For Ta3Si (Pm-3n), the strain along [110] under uniaxial stress is varied until the density comes to 14.142 g/cm³ within 0.010 g/cm³, with each run calculated by PBE in VASP 6.6.1. We can run the calculations at -3, -1.5, 0, +1.5 and +3 %, and at no other settings.

The search begins at 0 %, which gives 14.077 g/cm³.
So far the result is too low. It is known that stretching a crystal usually lowers its density. Following this, the search moves to -3 % and obtains 14.197 g/cm³.
A straight line through the last two runs reaches the target at about -1.6 %. The nearest available setting is -1.5 %, which gives 14.140 g/cm³.
Being within the tolerance, this result concludes the search.

Below, the runs described in this report are given in the order in which they were performed.

```
strain (%)  density (g/cm³)
0                    14.077
-3                   14.197
-1.5                 14.140
```